## On the biaxial strain in the (111) plane required for a target mean nearest-neighbour distance in LuNiSb (half-Heusler)

Calculations with PBEsol in CP2K serve to establish the biaxial strain in the (111) plane at which LuNiSb (half-Heusler) attains a mean nearest-neighbour distance of 2.6602 Å, within 0.0020 Å. The available runs are restricted to the settings 0, +1.2, +2.4 and +3.6 %.

At 0 %, the first run yields 2.6921 Å.

Because the initial run was made at the extreme setting and its value was too high, the search could continue in one direction only. At +1.2 % the value is 2.6755 Å.

From the last two runs, a linear estimate puts the target at approximately +2.3 %. The next run is therefore at +2.4 %, the nearest setting available, and gives 2.6612 Å.

The result agrees with the target of 2.6602 Å within the tolerance, so no further run is needed.